### Screening of crystals of space group I-4m2 for a target Debye temperature

Using GPAW 26.7.0 and PBE, the Debye temperature of 10 crystals of space group I-4m2 is calculated one candidate at a time until a value of 253 K within 9 K is found.

Values of mean atomic mass, already known, are tabulated for the candidates below.

| candidate | mean atomic mass (u) |
|---|---|
| Si4GeSn | 51 |
| In2BP3 | 56 |
| AlIn2As3 | 80 |
| AlIn2N3 | 50 |
| AlIn2P3 | 58 |
| AlIn2SbAs2 | 88 |
| Zn2CdSe2S | 72 |
| AlIn2Sb3 | 104 |
| Be2HgTe2Se | 92 |
| Al3AsP2 | 36 |

The choice is guided by earlier results for crystals of space group I-4m2, in which a higher mean atomic mass mostly came with a lower Debye temperature.

1. Calculation of the first candidate, AlIn2Sb3, yields 213 K.
2. With the result too low, AlIn2SbAs2 is calculated next, as its mean atomic mass of 88 u is lower. The value obtained is 245 K.

This is the crystal that was looked for. The search is concluded after two runs.